The aim was to find, among 12 crystals of space group P-3m1 that contain fluorine, a crystal whose density is 3.6 g/cm³ to within 0.1 g/cm³. Each candidate was calculated separately using PET-MAD-S 1.6+D3(BJ) in UPET 0.3.1. For guidance, the table gives the known mean atomic mass of every candidate.

| candidate | mean atomic mass (u) |
|---|---|
| YSc2F9 | 29.15 |
| Cs2GeF6 | 50.27 |
| Ca2PbF6 | 44.59 |
| BaZn2F6 | 42.45 |
| BaCa2F6 | 36.83 |
| Sr2CaF6 | 36.59 |
| BaMg2F6 | 33.33 |
| Ca2NF | 28.29 |
| K2GeF6 | 29.42 |
| Cs3Cd2PbF9 | 66.78 |
| Cs3CdPb2F9 | 73.10 |
| Rb4TiPtF12 | 45.16 |

Among crystals of space group P-3m1 that contain fluorine, a higher mean atomic mass has generally gone together with a higher density in earlier results. The selection here is guided accordingly.

1. Starting with BaZn2F6, the result is 5.2 g/cm³.
2. The value is too high. Moving to a lower mean atomic mass, the next candidate was Ca2NF, with 28.29 u, and it gave 3.1 g/cm³.
3. A linear estimate from the last two results points to a mean atomic mass near 31.66 u. The closest remaining candidate is BaMg2F6, at 33.33 u, which gives 4.2 g/cm³.
4. Draw a straight line through the last two points. It reaches the target at a mean atomic mass of roughly 30.58 u. K2GeF6, at 29.42 u, is the closest match left. It gives 3.6 g/cm³.

That matches the target of 3.6 g/cm³, so this crystal is the one looked for.